Calculations with MACE-MPA-0 in MACE are used to determine the strain along [001] under uniaxial stress at which ScRu (CsCl type) reaches a maximum zone-centre phonon frequency without LO shift of 179 cm⁻¹, allowing a deviation of 1 cm⁻¹. Calculations are available only at -3.6, -2.4, -1.2 and 0 %, so the answer can be given only in terms of these settings.

A first calculation at 0 % gives a value of 165 cm⁻¹. With the first run at one end of the range producing a value that was too low, only settings lying on one side were left to examine. Of these, -1.2 % came next, and the result was 169 cm⁻¹. From a straight line through the last two results, the target should be reached at about -4.2 %, and the run at the nearest available setting, -3.6 %, yields 178 cm⁻¹. Since this agrees with the target of 179 cm⁻¹ within the tolerance, no further runs are needed.